### Which of the crystals that contain strontium meets a target maximum zone-centre phonon frequency without LO shift

The aim is to find, among 13 crystals that contain strontium, one with a maximum zone-centre phonon frequency without LO shift of 514 cm⁻¹, give or take 20 cm⁻¹. Candidates are calculated one by one with SevenNet-0 in SevenNet.

From previous calculations, the bulk modulus of every candidate is known. The table lists them.

```
candidate   structure  bulk modulus (GPa)
BaSrAl8          Cmmm                47.0
SrCaTa2O6      P4/mmm               180.1
Sr4IrSbO8        C2/m                93.9
SrCaCr2Bi4       P4mm                31.8
BaSrIn2O5          Cc                95.6
SrPbO3           Imma               101.8
SrZrRu2O6       Fm-3m               201.9
SrZrC4           C2/m                98.4
Sr2HfSnO6        P4/m               146.2
BaSr2Nb3O9      P-3m1               170.6
BaSrZr2O6        Pmm2               143.7
SrCaCr2O4      I4/mmm                92.0
SrZrNi2Sb2        R3m                64.0
```

For crystals that contain strontium, earlier data suggest the bulk modulus and the maximum zone-centre phonon frequency without LO shift mostly rise together: a higher bulk modulus usually means a higher maximum zone-centre phonon frequency without LO shift. This steers the search. Candidate one is BaSr2Nb3O9, and it gives 653 cm⁻¹. Too high, so the next pick has a lower bulk modulus. That is Sr2HfSnO6, at 146.2 GPa, and it comes out at 728 cm⁻¹. Against the rule of thumb, Sr2HfSnO6 took the result further from the target. Clearly bulk modulus is not the whole story, and we continue. We need a lower value and turn to SrPbO3, with a lower bulk modulus of 101.8 GPa. It returns 567 cm⁻¹. Joining the last two results with a straight line suggests a bulk modulus near 87.2 GPa. Among those left, SrCaCr2O4 is nearest with 92.0 GPa. It comes out at 524 cm⁻¹. That is a match, which ends the search after four runs.